The question here is at which biaxial strain in the (001) plane the mean nearest-neighbour distance of PtSnS4 (C2/m) reaches 2.4309 Å, within 0.0007 Å. We answer it with PET-MAD-S 1.6+D3(BJ) calculations in UPET. Runs can be done at -1.5, 0, +1.5 and +3 %, but not at any setting in between or beyond.

A first calculation at 0 % yields 2.4260 Å.

So far the value is too low. Since stretching a crystal usually moves its atoms apart, the next setting to try is +1.5 %, which gives 2.4309 Å. That falls close enough to 2.4309 Å, and the search is done.